Reaching a wanted mean nearest-neighbour distance in Hf2Ti6CN3 (C2/m) by adjusting the strain along [100] under uniaxial stress

The question for Hf2Ti6CN3 (C2/m) is this: at which strain along [100] under uniaxial stress does its mean nearest-neighbour distance come to 2.103 Å, within 0.001 Å? Calculations with r2SCAN in VASP 6.6.1 will tell us. In answering this, we are restricted to the settings at which a run can be made, namely -4.5, -3, -1.5 and 0 %.

Starting at 0 %, we obtain 2.114 Å. So far the result is too high. Physics tells us that stretching a crystal usually moves its atoms apart, and following that hint we move to −1.5 %, where the value comes out at 2.110 Å.

A linear estimate from the last two runs places the target near −4.1 %. The nearest setting we can use is −4.5 %, and there the calculation gives 2.103 Å. Since this is within the tolerance of the target, the search ends at this point.